At which biaxial strain in the (111) plane does the density of FeSi (P2_13) reach 6.36 g/cm³, within 0.01 g/cm³? PBE calculations in GPAW answer this. Only -1, -0.5, 0, +0.5 and +1 % are available as settings for the runs.

The search begins at 0 %, which gives 6.27 g/cm³. The current result is too low. We use the fact that stretching a crystal usually lowers its density and choose -1 % as the next setting. This run gives 6.36 g/cm³. We accept this result, since it falls within the tolerance around the target 6.36 g/cm³. The search ends after two runs.